Suppose we need the birefringence of NaH (rock salt) to be 0.0097, to within 0.0009. At which biaxial strain in the (001) plane does that happen? Calculations with AM05 in VASP can tell us. These calculations start from structures that had already been relaxed with PBEsol. You cannot pick any value you like here. Runs are possible at -1, -0.5, 0, +0.5 and +1 %, and at no other settings.

The first calculation, at +1 %, gives -0.0087. At this point the search has one direction open: the first run used an end setting and its value was too low. So +0.5 % is next, and it gives -0.0042. Next, we draw a straight line through the last two points. It meets the target near −1.04 %, so we run at −1 %, the closest setting, and get 0.0092. We are now within the tolerance, which ends the search after three runs.